# A worked example: setting the minimum direct gap of Bi4TeSeO4 (Cmmm) through the strain along [010] under uniaxial stress

Here the aim is to adjust the strain along [010] under uniaxial stress until the minimum direct gap of Bi4TeSeO4 (Cmmm) comes within 0.020 eV of 1.195 eV. Each run is a calculation with r2SCAN in VASP 6.6.1. The available settings are limited to -1, 0, +1 and +2 %, and the answer must be sought among these.

To begin with, we try 0 %, and the result is 1.311 eV.

Because the value is too high and one run gives no sense of direction, we make a second run, at +2 %. This gives 1.141 eV.

Assuming a straight line through the two most recent points, we expect the target at about +1.4 %. The run at +1 %, the nearest available setting, gives 1.228 eV.

At this stage we have tried the neighbouring settings +1 % and +2 %. The target of 1.195 eV lies between their results, but neither falls within the tolerance, so the search stops here. The nearest result belongs to +1 % and equals 1.228 eV. A linear estimate places the target at roughly +1.4 %.